Among 14 crystals of space group I4/mmm, one with a mean nearest-neighbour distance of 2.79 Å, within 0.03 Å, is to be found. Candidates are calculated one by one with MACE-MPA-0 in MACE 0.3.16. We already know the mean atomic mass of all candidates:

```
candidate,mean atomic mass (u)
HfTi3O8,37.5
PdPt3,172.9
Ti2WC3,52.6
TiAl2Ni,40.1
WGe2,109.7
BaBe2Sb2,79.8
YNbSi4,49.0
Sc2MnS4Cl2,38.2
Ta3Nb3Co4Cu2,98.7
Pt,195.1
RbLaBi,144.5
CaCu2Si2,44.7
CeNi2Si2,62.7
CeRu2Si2,79.7
```

Earlier calculations on crystals of space group I4/mmm show that the mean nearest-neighbour distance mostly increases with the mean atomic mass. This rule, which we apply only to crystals of space group I4/mmm, guides the choice. For the first candidate, CeRu2Si2, we obtain a mean nearest-neighbour distance of 2.56 Å. We are below the target, so we move to Ta3Nb3Co4Cu2, with a higher mean atomic mass of 98.7 u. Its result is 2.68 Å. A straight line through the last two results puts the target at a mean atomic mass of about 116.1 u. Of the remaining crystals, WGe2 comes nearest (109.7 u), and it gives 2.70 Å. From a straight line through the last two results we estimate a mean atomic mass of 159.2 u. The nearest candidate left is PdPt3, with 172.9 u, giving 2.80 Å. That matches the target of 2.79 Å, and the search is complete.